Goal: a band gap of 1.046 eV ± 0.010 eV for CdSn5O6 (Cm), by varying the strain along [100] under uniaxial stress. Calculations: HSE06+D3(BJ), VASP. The crystal structures were relaxed beforehand with PBE+D3(BJ). The available settings are -1.5, -0.75, 0, +0.75 and +1.5 %, and no others.

At 0 %: 0.997 eV.

This is too low. To find the direction, a second run at +1.5 % gives 0.902 eV.

The last two runs, joined by a straight line, point to about -0.77 %. At -0.75 %, the closest available, the result is 1.044 eV.

The target of 1.046 eV is met within the tolerance, and the search stops here.